The question was at which strain along [001] under uniaxial stress Co2PdPtO4 (C2/m) would have a volume per atom of 10.653 Å³, to within 0.008 Å³. Calculations with PBE in CP2K were used to answer it. For this question, the available settings were 0, +1, +2 and +3 %, and each run used one of these values.

The first setting tried was 0 %, and the result was 10.598 Å³. At this point the value was too low. From physics, stretching a crystal usually gives it more volume. Following this, +2 % was run next and gave 10.709 Å³.

A linear estimate based on the last two runs gave about +1.0 %. The run at the nearest available setting, +1 %, gave 10.653 Å³. This met the target of 10.653 Å³ within the tolerance, so the search was complete.